The aim here is to find the pressure at which the volume per atom of Hf2WSiO8 (Pm) reaches 10.963 Å³, within 0.009 Å³. Calculations with r2SCAN in VASP 6.6.1 provide the answer. Runs are available at 0, 1.5, 3 and 4.5 GPa and at no other settings.

To begin with, a run at 3 GPa gives 10.841 Å³.
It is known that pressure lowers the volume per atom. Since the value found so far is too low, the search shifts accordingly to 1.5 GPa, where the result is 10.903 Å³.
A linear estimate from the last two runs points to roughly 0.0 GPa, so the next run uses the nearest available setting, 0 GPa, and yields 10.966 Å³.
This result is close enough to the target of 10.963 Å³, and the search stops.